### Finding the strain along [010] under uniaxial stress that gives SiGe6Pb (Amm2) a chosen uniaxial stress

Calculations with GFN1-xTB in tblite 0.8.0 determine the strain along [010] under uniaxial stress that brings the uniaxial stress of SiGe6Pb (Amm2) to 0.608 GPa within 0.100 GPa. Only the settings -1.6, -0.8, +0.8 and +1.6 % are available for runs.

First run at +1.6 % gives 1.038 GPa. Current value: too high. Because more stretching needs more tensile stress, the search moves to +0.8 % and obtains 0.547 GPa.

That matches 0.608 GPa within tolerance, and the search stops here, after two runs. The setting for exactly 0.608 GPa, interpolated between runs, is about +0.899 %.